**Matching a target band gap within crystals of three elements**

Using PBE+D3 in PySCF, the band gap was computed candidate by candidate to find, among 9 crystals of three elements, one at 0.920 eV within 0.200 eV. The calculations were carried out on structures relaxed with PBE.

The table below gives the known mean atomic mass of each candidate.

\begin{tabular}{lrr}
\hline
candidate & structure & mean atomic mass (u) \\
\hline
BaLiBi & P-6m2 & 118 \\
AlGa3P4 & P3m1 & 45 \\
In2AsP & P3m1 & 84 \\
Ag2GeS3 & Cmc2\_1 & 64 \\
SrClF & P4/nmm & 47 \\
Al4SbAs3 & Pmm2 & 57 \\
Al2AsP & P3m1 & 40 \\
BaClF & P4/nmm & 64 \\
K6BrCl5 & P2/m & 41 \\
\hline
\end{tabular}

Previous results on crystals of three elements showed the mean atomic mass and the band gap mostly moving in opposite directions, those with a higher mean atomic mass having a smaller band gap. This guided the search. The calculation for Ag2GeS3, the first candidate, yielded 0.358 eV. This result was too low, so a crystal with a lower mean atomic mass was taken next: Al4SbAs3, with 57 u, gave 0.949 eV. This crystal was therefore identified as the one sought, and the search ended after two runs.